### Selecting one of the crystals that contain antimony by its minimum direct gap

The question is which of 10 crystals that contain antimony reaches a minimum direct gap of 2.02 eV to within 0.07 eV. Candidates are calculated one after another with WC in GPAW. No relaxation was performed at this stage. The structures had already been relaxed with PBEsol.

Known mean atomic mass of the candidates:

\begin{tabular}{lr}
\hline
candidate & mean atomic mass (u) \\
\hline
AlIn2Sb3 (I-4m2) & 104 \\
Mg3Sb2 (P-3m1) & 63 \\
Sr3SbN (Pm-3m) & 80 \\
NbSbO4 (P2\_1/c) & 46 \\
CoSbS (P2\_13) & 71 \\
Al2GaSbP2 (P3m1) & 51 \\
Ba2LaSbO6 (R-3) & 63 \\
Nb2SbAsO8 (P1) & 43 \\
Sr2NbSbO6 (Pmm2) & 49 \\
Al2GaSb2As (Cm) & 74 \\
\hline
\end{tabular}

Among crystals that contain antimony, earlier calculations indicate that a higher mean atomic mass usually goes with a smaller minimum direct gap, and the search is guided accordingly.

The calculation of Al2GaSbP2, as first candidate, yields 0.60 eV.

The result falls short of the target. The next candidate therefore has a lower mean atomic mass: Nb2SbAsO8 (43 u), which gives 2.00 eV.

This crystal meets the target of 2.02 eV, which concludes the search after two runs.